We search for the share of Pt replaced by Ni at which the Debye temperature of TiPtGe (half-Heusler) reaches 306.0 K within 6.0 K, computing each run with SevenNet-0 in SevenNet 0.13.0. Runs are possible only at 0, 25, 50, 75 and 100 %, and the search therefore stays within this set.

We begin with a run at 50 %. It gives 229.6 K. This is too low, and one run does not show which way to go, so we make a second run at 25 %. It gives 215.4 K. The direction is wrong. We switch to the other side with a run at 75 %, which yields 274.7 K. We keep the direction and extend it to 100 %. The result is 307.6 K. This is close enough to the target of 306.0 K, and the protocol ends after four runs. Exactly 306.0 K would follow at about 98.8 %, by interpolation between the runs.

All runs from this protocol appear below, in the order we carry them out.

```
share replaced (%),elastic Debye temperature (K)
50,229.6
25,215.4
75,274.7
100,307.6
```